I wanted to find out which of 10 films with (110) faces that contain oxygen had an ionisation energy of 7.4 eV, within 0.1 eV. The candidates were calculated one at a time with PBEsol in VASP.

For each candidate, the mean nearest-neighbour distance was known from earlier calculations. The values were as follows.

| candidate | crystal structure | film | mean nearest-neighbour distance (Å) |
|---|---|---|---|
| Si2N2O(110) | Cmc2_1 | 9.4 Å | 1.6558 |
| CdO(110) | zinc blende | 10.8 Å | 2.1506 |
| Be3Te2O(110) | – | 12 Å, O at the surface | 2.0653 |
| In2Ge2O7(110) | C2/m | 15.7 Å | 1.8266 |
| BiVO4(110) | I4_1/amd | 10.3 Å | 1.8073 |
| TaBO4(110) | I4_1/amd | 6.6 Å | 1.5775 |
| HfO2(110) | I4_1/amd | 5.6 Å | 1.9466 |
| Ta2O5(110) | Cmmm | 3.7 Å | 1.8884 |
| In2Si2O7(110) | C2/m | 5.2 Å | 1.7253 |
| SiGeO4(110) | I4_1md | 8.6 Å | 1.7692 |

For films with (110) faces that contain oxygen, earlier results had shown that a larger mean nearest-neighbour distance mostly went with a lower ionisation energy. The next candidate was chosen with this in mind.

The first candidate was SiGeO4(110), with a calculated ionisation energy of 8.5 eV. This was too high, so a crystal with a larger mean nearest-neighbour distance was chosen next: HfO2(110), whose mean nearest-neighbour distance was 1.9466 Å. It gave 6.7 eV. A linear estimate from the last two results placed the target at a mean nearest-neighbour distance of about 1.8776 Å. The nearest candidate left was Ta2O5(110) (1.8884 Å), which gave 6.8 eV. Because the result was too low, the search turned to a smaller mean nearest-neighbour distance. BiVO4(110), with a mean nearest-neighbour distance of 1.8073 Å, gave 7.7 eV. A linear estimate based on the last two results gave a mean nearest-neighbour distance of about 1.8343 Å. The closest remaining candidate, In2Ge2O7(110) at 1.8266 Å, gave 7.4 eV. Since this was close enough to 7.4 eV, this crystal was the one looked for and the search ended after five runs.